## Finding a target mean nearest-neighbour distance among crystals of space group P-6m2

Among 12 crystals of space group P-6m2, which one comes to a mean nearest-neighbour distance of 2.546 Å, within 0.020 Å? To find out, PBE calculations are run in CP2K 2026.2, one crystal at a time. The table below gives the known mean atomic mass of each candidate.

| candidate | mean atomic mass (u) |
|---|---|
| ZnSiN2 | 30 |
| HfNbN2 | 75 |
| NaInPCl | 51 |
| ZnGa2PbO6 | 51 |
| TaCrC2 | 64 |
| ZrCo6PtGe5 | 77 |
| Zr4AlSn | 85 |
| La2Ru6SiGe3 | 94 |
| Ti2SeS | 52 |
| NbVPC | 47 |
| VWN2 | 66 |
| Ge3Pb | 106 |

The choice is guided by a trend seen earlier for crystals of space group P-6m2. Those with a higher mean atomic mass mostly show a larger mean nearest-neighbour distance.

The search begins with TaCrC2, whose mean nearest-neighbour distance is 2.060 Å.

The value falls short, so the next choice is Ge3Pb, with a higher mean atomic mass of 106 u. It comes out at 2.556 Å.

This crystal is the one that was looked for, so the search stops here.